### CuAg2Sn (P2_1/m): finding the biaxial strain in the (010) plane that gives the wanted mean nearest-neighbour distance

I looked for the biaxial strain in the (010) plane that gives CuAg2Sn (P2_1/m) a mean nearest-neighbour distance of 2.750 Å, allowing 0.001 Å either way. The calculations use r2SCAN in VASP 6.6.1. The available runs cover -2.25, -1.5, -0.75 and 0 % and nothing in between.

I start at 0 % and get 2.754 Å.

With the value too high, I used what is known from physics: stretching a crystal usually moves its atoms apart. That pointed me to -0.75 %, and the run gave 2.748 Å. The search ends without a match. The target, 2.750 Å, falls between the results for the neighbouring settings -0.75 % and 0 %, and neither of them is close enough. I list -0.75 % as the nearest, with 2.748 Å. Interpolating linearly between the two, I would expect the target at about -0.50 %.